What biaxial strain in the (0001) plane gives ZrNb3Mo2N6 (P3m1) a volume per atom of 10.92 Å³, within 0.03 Å³? PET-OMAD-S calculations in UPET 0.3.1 provide the answer. Calculations are available only at -1.2, 0, +1.2 and +2.4 %.

The first result, at 0 %, is 10.58 Å³.

The value so far is too low. Since stretching a crystal usually gives it more volume, the next setting is +2.4 %, which gives 10.94 Å³.

This is within the tolerance, so the search ends after two runs.

Interpolation between the runs puts exactly 10.92 Å³ at about +2.27 %.